Among 9 point defects in crystals that contain antimony, we seek one whose maximum gap near the Fermi level equals 0.43 eV within 0.03 eV. The maximum gap near the Fermi level is computed with PBE+D3(BJ) in VASP 6.6.1, for a single candidate per run.

The table below lists the distance to the site's neighbours of each candidate, known from earlier calculations.

| candidate | crystal structure | defect | mean distance to neighbours (Å) |
|---|---|---|---|
| Sb2Te3 | R-3m | 7.14% Mg | 2.968 |
| Sb2TeSeS | R3m | Zn-doped, cell of 35 atoms | 2.313 |
| BiSbTe3 | R3m | Zn-doped, cell of 35 atoms | 2.958 |
| BiSb3Te3S3 | R3m | Pb-doped, cell of 30 atoms | 2.945 |
| BiSbSe2I2 | Pmn2_1 | P-doped, cell of 24 atoms | 2.660 |
| BiSbTe2S | R3m | 25% Pb | 2.851 |
| Sb2Se3 | R-3m | As-doped, cell of 35 atoms | 2.892 |
| Sb4Se3S3 | P2_1/m | 6.25% Cd | 2.816 |
| BiSb3Te5S | R3m | As-doped, cell of 40 atoms | 2.780 |

Earlier results for point defects in crystals that contain antimony show that those with a larger distance to the site's neighbours mostly have a smaller maximum gap near the Fermi level. This guides the choice of the next candidate.

We start with Sb4Se3S3 with 6.25% Cd and obtain a maximum gap near the Fermi level of 0.91 eV.

The value exceeds the target. A candidate with a larger distance to the site's neighbours is Sb2Te3 with 7.14% Mg (2.968 Å), and its result is 0.24 eV.

The last two results, on a straight line, point to a distance to the site's neighbours of roughly 2.925 Å. Among those left, Pb-doped BiSb3Te3S3 is closest (2.945 Å). Result: 0.72 eV.

That is too high, so a crystal with a larger distance to the site's neighbours is next: Zn-doped BiSbTe3, with a distance to the site's neighbours of 2.958 Å. It gives 0.42 eV.

This value matches the target of 0.43 eV, so the crystal is the one sought, and we stop here.